We look among 8 crystals that contain sodium for one with a minimum direct gap of 5.24 eV, within 0.20 eV. The minimum direct gap is calculated with PBE+D3(BJ) in GPAW 26.7.0, one candidate after another.

We begin from the mean nearest-neighbour distance of the candidates, taken from earlier calculations and given in the table that follows.

| candidate | structure | mean nearest-neighbour distance (Å) |
|---|---|---|
| Na2CuBr2Cl | P3m1 | 2.7438 |
| NaSbI2Cl2 | P3m1 | 2.9184 |
| NaNbSb2O6 | P4mm | 2.0696 |
| NaBiS2 | R-3m | 2.8394 |
| Na2SO4 | Fddd | 1.7358 |
| NaS2 | I-42d | 2.3187 |
| NaBiAsBr | R3m | 2.8251 |
| NaBH4O4 | P2_1/c | 1.1686 |

To guide the choice, we rely on earlier results for crystals that contain sodium: in these, a larger mean nearest-neighbour distance is mostly found together with a smaller minimum direct gap.

Our first calculation is for NaS2, and the result is 1.99 eV. Too low. Following the rule of thumb, we move to a smaller mean nearest-neighbour distance and calculate NaBH4O4 (1.1686 Å), which gives 5.17 eV. The result agrees with the target within the tolerance, so the search ends with this crystal.